This section determines the share of Gd replaced by Y at which the lattice parameter a of Gd3SbC (Pm-3m) reaches 4.930 Å, within 0.003 Å. The answer is obtained from PBE calculations in VASP. The available runs are restricted to the settings 0, 33.3, 66.7 and 100 %.

Starting at 33.3 %, the calculation returns 4.912 Å. This is below the target, and a single run does not show in which direction to move. A second run is therefore made at 100 %. It gives 4.874 Å. From the last two runs, a linear estimate puts the target at approximately 2 %. The next run is therefore at 0 %, the nearest setting available, and gives 4.930 Å. This meets the target within the tolerance, and the search is concluded.